# Tuning the density of states near the Fermi level of Hf8C5 (R-3m) by share of Hf replaced by Ti

The target is a density of states near the Fermi level of 0.50 states/eV per atom for Hf8C5 (R-3m), within 0.01 states/eV per atom. We calculate with PBEsol in Quantum ESPRESSO to locate the share of Hf replaced by Ti that gives it. Runs are available at 0, 12.5, 50, 75 and 100 % and at no other setting.

At 75 %, the first calculation yields 0.48 states/eV per atom. Since the value falls short of the target and one run gives no direction, we add a run at 50 %. It returns 0.47 states/eV per atom. Since the result moves away from the target, we turn to the other side and run at 100 %, which gives 0.50 states/eV per atom. The value is close enough to the target, so the search concludes after three runs.